Calculations with PBE in GPAW were made, one candidate at a time, to find which of 11 crystals of four elements reached a band gap of 1.90 eV, within 0.10 eV. These calculations were based on structures that had earlier been relaxed with PBEsol. The search made use of the mean atomic mass, known for every candidate, as listed in the following table.

| candidate | mean atomic mass (u) |
|---|---|
| KLiBi2O6 (R32) | 56 |
| Sr2MgWO6 (Fm-3m) | 48 |
| Ga4SbAsP2 (Cm) | 67 |
| Y2Sc2AlN5 (Cm) | 36 |
| KLaTi2O6 (Amm2) | 37 |
| HfSi3Ge2C2 (Cm) | 54 |
| ScGeSbTe4 (I-4m2) | 107 |
| TiGeSn2O8 (P-1) | 40 |
| FeCoCuPd (Pmmm) | 71 |
| AlInSbP (P3m1) | 74 |
| Ba2ZrTiO6 (P4mm) | 51 |

In selecting candidates, I relied on the trend found earlier for crystals of four elements: those with a higher mean atomic mass mostly showed a smaller band gap.

For the first candidate, HfSi3Ge2C2, the calculation gave a band gap of 0.00 eV.

The result was too low. A candidate with a lower mean atomic mass was therefore chosen, KLaTi2O6 at 37 u, and it gave 1.95 eV.

This was the crystal that had been sought, and the search ended there.